**Which of the crystals of space group P3m1 has the wanted density of states near the Fermi level**

Problem: which of 10 crystals of space group P3m1 has a density of states near the Fermi level of 0.13 states/eV per atom, within 0.01 states/eV per atom? The density of states near the Fermi level is calculated with PBEsol in Quantum ESPRESSO, one candidate at a time.

For each candidate, earlier calculations provide the volume per atom:

\begin{tabular}{lr}
\hline
candidate & volume per atom (Å³) \\
\hline
GaBSbP3 & 19.209 \\
AgAuPdSn2 & 20.034 \\
Ge7Pb & 24.839 \\
VW2CN2 & 9.653 \\
SiGePbC & 19.602 \\
WSi3C4 & 10.927 \\
Ga3PN2 & 13.955 \\
In2SbP & 29.826 \\
AlCoRh & 12.550 \\
Ga3SbP2 & 22.690 \\
\hline
\end{tabular}

To choose the next candidate, use the trend seen earlier for crystals of space group P3m1: those with a larger volume per atom mostly have a lower density of states near the Fermi level.

First comes GaBSbP3. Its density of states near the Fermi level is 0.30 states/eV per atom. Too high. Next is Ge7Pb, chosen for its larger volume per atom of 24.839 Å³, and it gives 0.13 states/eV per atom. That matches the target of 0.13 states/eV per atom, and the search stops after two runs.